### Setting biaxial strain in the (0001) plane so that Al2O3 (R-3c) has the wanted density

At which biaxial strain in the (0001) plane does the density of Al2O3 (R-3c) reach 4.09 g/cm³, within 0.01 g/cm³? We answer this with rigid-ion Morse calculations in LAMMPS 22 Jul 2025. We can only run the calculations at -1, -0.5, 0, +0.5 and +1 %.

The first run, at 0 %, gives 4.06 g/cm³.

So far the result is too low. We know that stretching a crystal usually lowers its density, so the next run uses −0.5 %. It gives 4.09 g/cm³.

The value lies within the tolerance of the target, so no further runs are needed.